A target band gap among crystals of space group Ibam

Among 11 crystals of space group Ibam, we look for one with a band gap of 3.349 eV, within 0.200 eV. The band gap is calculated for one candidate at a time with HSE06@PBE in GPAW. These calculations start from structures that had already been relaxed, using PBEsol rather than the method applied here. To guide the choice, the table below gives the mean atomic mass of each candidate, which is known in advance.

```
candidate  mean atomic mass (u)
ZnSiO3                    28.29
InAg3S2                   83.76
K2GeAs2                   60.13
Li3AuS2                   46.99
LiAg3S2                   65.78
Cs2SiAs2                  88.75
Ba2ZnAs2                  97.98
Ba2ZnSb2                 116.71
La2NCl3                   66.36
Na3AgS2                   40.16
Cs2SiP2                   71.17
```

The choice of candidates is guided by what earlier results show for crystals of space group Ibam: a higher mean atomic mass usually comes with a smaller band gap.

Starting with InAg3S2, we find a band gap of 0.823 eV.

The last result lies below the target, which calls for a lower mean atomic mass. The candidate Na3AgS2, at 40.16 u, yields 3.296 eV.

With 3.296 eV, Na3AgS2 meets the target of 3.349 eV. The search took two runs.